The aim is to find, among 10 crystals of space group Immm, one with a degree of spin polarisation near the Fermi level of 75 %, within 3 %. Candidates are calculated one by one with r2SCAN in VASP 6.6.1. The crystal structures were relaxed beforehand with PBEsol.

The candidates and their known mean atomic masses:

```
candidate   mean atomic mass (u)
Ni2Pt                        104
CoCuAg2Sn2                    96
Ti2CrN3                       32
Co2NiCu2                      61
BaY2MnO5                      50
Ni2Pd                         75
Zr2Ti2CrN5                    40
Mn3Al4                        39
MnFe2Co                       56
Mn3B4                         30
```

In earlier results for crystals of space group Immm, those with a higher mean atomic mass mostly have a higher degree of spin polarisation near the Fermi level. The choice of candidate follows this trend. The first candidate is MnFe2Co, with a degree of spin polarisation near the Fermi level of 19 %. Below the target. Next is Ni2Pt, whose mean atomic mass is higher at 104 u, giving 75 %. This crystal is the one sought, and the search ends.